## Adjusting share of Mg replaced by Sn to reach a target lattice parameter a for Mg3ZnO4 (Pm-3m)

I want the share of Mg replaced by Sn that brings the lattice parameter a of Mg3ZnO4 (Pm-3m) to 4.906 Å, within 0.030 Å, and I find it through PBEsol calculations in VASP 6.6.1. The workflow only runs at a fixed set of settings, so I can choose among 0, 33.3, 66.7 and 100 % and no other values.

I start at 0 %, which gives 4.228 Å. Because the first run, at the end of the range, gave a value that was too low, I could only move in one direction. I chose 33.3 % and obtained 4.527 Å. Drawing a straight line through the last two points, I expect the target at about 76 %. The run at 66.7 %, the nearest setting, gives 4.735 Å. From the last two runs, a linear estimate gives roughly 94 %. I use 100 %, as close as the settings allow, and get 4.895 Å. That is within the tolerance, so the search stops here.